Which of 12 crystals that contain carbon has a volume per atom of 10.17 Å³, within 0.30 Å³? We calculate the volume per atom with PET-OMat-S in UPET 0.3.1, one candidate at a time.

Our starting point is the mean atomic mass of each candidate, listed below.

| candidate | structure | mean atomic mass (u) |
|---|---|---|
| SnC | zinc blende | 65.36 |
| Ta2W4C3N3 | Cm | 97.94 |
| Hf2TaNbCN3 | P4mm | 85.61 |
| HfTiCN | R3m | 63.09 |
| Nb4WCN4 | R3m | 62.35 |
| TaCrC2 | P4/mmm | 64.24 |
| HfV2CN2 | I4/mmm | 53.40 |
| Zr2HfCN2 | I4mm | 66.83 |
| SiC3 | Imm2 | 16.03 |
| Sn5C3 | Cm | 78.70 |
| Ta3Ga2Mo3C4 | P3m1 | 84.85 |
| Ti7C2N5 | C2/m | 30.65 |

The choice follows a trend seen in earlier results for crystals that contain carbon. Those with a higher mean atomic mass mostly have a larger volume per atom.

For SiC3, our first candidate, the volume per atom is 8.16 Å³. The result falls short, so we pick Ti7C2N5, whose mean atomic mass is higher at 30.65 u. We obtain 9.78 Å³. We need a higher value, so we choose Nb4WCN4, with a higher mean atomic mass of 62.35 u. Its result is 11.04 Å³. The value is too high. Next comes HfV2CN2, whose mean atomic mass of 53.40 u is lower, and it gives 10.18 Å³. That value matches the target, 10.17 Å³, and the search ends after four runs.